Finding the biaxial strain in the (0001) plane that gives MgCr6Al2GaAs3 (P-6m2) a chosen volume per atom

Which biaxial strain in the (0001) plane gives MgCr6Al2GaAs3 (P-6m2) a volume per atom of 13.90 Å³, within 0.02 Å³? Runs with PET-OMAD-S in UPET 0.3.1 settle it. Calculations can be done at -1, -0.5, 0, +0.5 and +1 % and at no other setting.

A run at 0 % yields 13.69 Å³. The value so far is too low. Since stretching a crystal usually gives it more volume, the next setting is +0.5 %. It gives 13.80 Å³. A straight line through the last two runs reaches the target at about +0.95 %. The nearest available setting is +1 %, which gives 13.90 Å³. This meets the target of 13.90 Å³ within the tolerance, and the search ends after three runs.